We seek the strain along [100] under uniaxial stress at which the uniaxial stress of Ba2HfGeO6 (P4/mmm) reaches −3.14 GPa within 0.50 GPa, using calculations with PBEsol in ABINIT. Runs exist for -2, -1, +1 and +2 % and for no other setting.

A first run at +2 % gives 4.88 GPa.

Because more stretching needs more tensile stress, a value that is too high calls for +1 %. This gives 2.56 GPa.

A straight line through the last two runs reaches the target at about −1.5 %. The nearest available setting, −1 %, gives −2.80 GPa.

The target of −3.14 GPa is thus met within tolerance, after three runs.